**Finding the share of O replaced by N that gives Ta2O5 (Cmmm) a chosen lattice parameter c**

The task is to find the share of O replaced by N at which Ta2O5 (Cmmm) has a lattice parameter c of 3.9002 Å, within 0.0007 Å. Calculations with PBE, run in VASP 6.6.1, provide the answer. The available runs cover 0, 5, 10 and 20 % and nothing in between.

We start at 0 % and obtain 3.8910 Å.

With the first run at an extreme setting already falling short, the search can move in one direction only. It continues with 5 % and obtains 3.8941 Å.

A linear estimate from the last two results points to about 14.8 %. We run the nearest available setting, 10 %, and get 3.8999 Å.

The value meets the target of 3.9002 Å within the tolerance. The search is complete after three runs.